The task is to find which of 11 crystals that contain gallium has a minimum direct gap of 2.13 eV, within 0.10 eV. Single-candidate runs with LDA in Quantum ESPRESSO are used.

Table: mean nearest-neighbour distance of the candidates, from earlier calculations.

```
candidate          mean nearest-neighbour distance (Å)
ZnAlGaO4 (R3m)                                    1.91
GaInS2 (P-6m2)                                    2.41
GaInN2 (R-3m)                                     2.17
Cs2Ga2Br3F3 (R3m)                                 2.43
GaAlP2 (R3m)                                      2.28
AlGa2P3 (P3m1)                                    2.34
AlGaInN3 (P2_1)                                   1.93
Sc2AlGaO6 (P-6m2)                                 1.92
GaAlSb2 (P3m1)                                    2.63
Sc5GaN6 (P-62m)                                   2.05
AlGaO3 (C2/m)                                     1.83
```

In earlier results for crystals that contain gallium, mean nearest-neighbour distance and minimum direct gap mostly move in opposite directions, with a larger mean nearest-neighbour distance corresponding to a smaller minimum direct gap. Candidates are chosen accordingly.

1. Starting with GaInN2 gives 0.62 eV.
2. Since the result falls short of the target, the search turns to AlGaO3, whose mean nearest-neighbour distance is smaller, at 1.83 Å. Its result is 3.43 eV.
3. From the last two results, a linear estimate places the target at a mean nearest-neighbour distance of about 1.99 Å. The candidate nearest to this is Sc5GaN6, with a mean nearest-neighbour distance of 2.05 Å. It gives 0.67 eV.
4. By a linear estimate, the target corresponds to a mean nearest-neighbour distance of roughly 1.93 Å. Of those left, AlGaInN3, at 1.93 Å, is the closest and yields 1.83 eV.
5. A straight line through the previous two results gives a mean nearest-neighbour distance of about 1.90 Å for the target. Next is ZnAlGaO4 (1.91 Å), the nearest remaining, with 2.09 eV.

With a deviation from 2.13 eV inside the tolerance, this crystal is the one sought.